## Crystals of space group P-43m with a chosen lattice parameter a

We search 11 crystals of space group P-43m for a lattice parameter a of 4.82 Å, within 0.07 Å. The calculations use rev-vdW-DF2 in VASP. One candidate is done at a time. The mean atomic mass of each candidate is already known:

```
candidate  mean atomic mass (u)
Ga4N                         59
Ga4As                        71
PbI4                        143
ZrI4                        120
GeBr4                        78
Ga4Sb3P                      84
Ga4P                         62
Ga4C                         58
Al4Sb3P                      63
SiI4                        107
SiGe4Sn3                     84
```

For crystals of space group P-43m, a higher mean atomic mass mostly goes with a larger lattice parameter a. We use this to pick the next candidate.

ZrI4 is calculated first. It gives 6.15 Å. Since the result is too high, the next candidate has a lower mean atomic mass. This is Ga4As, with 71 u. Its result: 4.80 Å. That is close enough to 4.82 Å. This crystal is the answer.